Here is how I searched 10 crystals that contain oxygen for a volume per atom of 12.4 Å³, to within 0.2 Å³. Each candidate was calculated separately with MACE-MPA-0 in MACE. Here are the candidates with their mean atomic mass, which I had beforehand:

| candidate | structure | mean atomic mass (u) |
|---|---|---|
| SrHfTiSnO6 | F-43m | 52.9 |
| HgPb2TeO6 | Fm-3m | 83.9 |
| Li2BiSbO6 | R3 | 44.1 |
| Mg3WO6 | P2_1/c | 35.3 |
| NaLiO | P4/nmm | 15.3 |
| SiSb12O20 | I23 | 54.8 |
| Ag2BiO3 | Pnn2 | 78.8 |
| MgZn3O4 | Cm | 35.6 |
| ZnAlNO | Pca2_1 | 30.6 |
| MgCu6O7 | C2/m | 37.0 |

For crystals that contain oxygen, previous results suggest that a higher mean atomic mass tends to mean a larger volume per atom, and I picked candidates accordingly. I began with SiSb12O20 and found a volume per atom of 15.4 Å³. The result exceeded the target, and a candidate with a lower mean atomic mass was chosen, ZnAlNO at 30.6 u. This gave 11.4 Å³. Following a straight line through the last two results, the target lies at a mean atomic mass of about 36.6 u. The nearest crystal left is MgCu6O7 (37.0 u), and its result was 9.6 Å³. The result for MgCu6O7 moved away from the target, against the rule of thumb, so the mean atomic mass clearly isn't all that counts. I carried on with the search. As the last result was too low, the search moved to a higher mean atomic mass and took SrHfTiSnO6 (52.9 u), giving 13.2 Å³. Joining the last two results with a straight line, I expected the target at a mean atomic mass of roughly 49.4 u. So I took Li2BiSbO6 (44.1 u) and got 12.4 Å³. So this one fits, and I did not need to look further.